Screening crystals of space group Pnma for a given effective hole mass

This search runs through 9 crystals of space group Pnma one at a time, calculating the effective hole mass with r2SCAN in the unnamed plane-wave code, until one gives 1.394 mₑ within 0.060 mₑ. Each candidate has a minimum direct gap from earlier calculations. These are listed below.

\begin{tabular}{lr}
\hline
candidate & minimum direct gap (eV) \\
\hline
CsBaBr3 & 5.02 \\
TlAgS & 0.64 \\
Al2GeO4F2 & 5.23 \\
LaYSe3 & 2.22 \\
BaF2 & 7.75 \\
SrZnO2 & 2.78 \\
Ba2SnO4 & 3.52 \\
PbF2 & 5.01 \\
Y3NbO7 & 3.49 \\
\hline
\end{tabular}

Among crystals of space group Pnma, a larger minimum direct gap has mostly gone with a larger effective hole mass in earlier results. The search uses this as a guide.

The search starts with CsBaBr3, which gives 1.816 mₑ.

The value is too high. The candidate Ba2SnO4 has a smaller minimum direct gap, 3.52 eV, and its result is 1.410 mₑ.

With this result inside the tolerance, the crystal is identified and the search is complete after two runs.